The question was what pressure brings the lattice parameter a of CaWO3 (cubic perovskite) to 3.927 Å, give or take 0.002 Å. I searched for the answer with r2SCAN in VASP. I can't choose the setting freely. The runs can be done at 0, 2, 4 and 6 GPa and at no other values.

The first calculation was at 0 GPa. It came out at 3.950 Å. The last result was too high, and since pressure usually shortens the lattice parameters, 2 GPa was the sensible next setting. That run gave 3.938 Å.

A linear estimate from the two latest runs gives about 3.8 GPa. The nearest available setting is 4 GPa, and there the result was 3.926 Å. Close enough to the target, so I stopped here.

Here is the full list of runs, in the order I ran them.

```
pressure (GPa)  a (Å)
0               3.950
2               3.938
4               3.926
```